For LaIr3 (R-3m) I looked for the pressure that gives a volume per atom of 17.42 Å³, accepting a deviation of up to 0.06 Å³. The calculations were done with vdW-DF-cx in SIESTA. For this check, calculations are possible at 0, 4, 8, 12 and 16 GPa only, and I cannot add intermediate settings.

Starting point: 0 GPa, with a result of 18.29 Å³.

It is known that pressure lowers the volume per atom. The value I have is too high, so I stepped to 8 GPa on the appropriate side and obtained 17.66 Å³.

The straight line through the last two results meets the target at about 11.0 GPa. At 12 GPa, the closest setting, the result is 17.39 Å³.

This value is acceptable, and I stopped the search.

I list the runs here in the sequence in which I carried them out.

```
pressure (GPa),volume per atom (Å³)
0,18.29
8,17.66
12,17.39
```